The mean nearest-neighbour distance of TiWSi2 (Pmn2_1) depends on the biaxial strain in the (010) plane. We look for the setting that gives 2.4583 Å, within 0.0040 Å. Each run uses r2SCAN in VASP 6.6.1. The runs exist for -3.6, -2.4, -1.2 and 0 %, and for no other settings.

Run one uses 0 % and yields 2.5102 Å. Here stretching a crystal usually moves its atoms apart. Our result is too high, so -2.4 % is the sensible next step. It yields 2.4558 Å. This is close enough. We end the search here.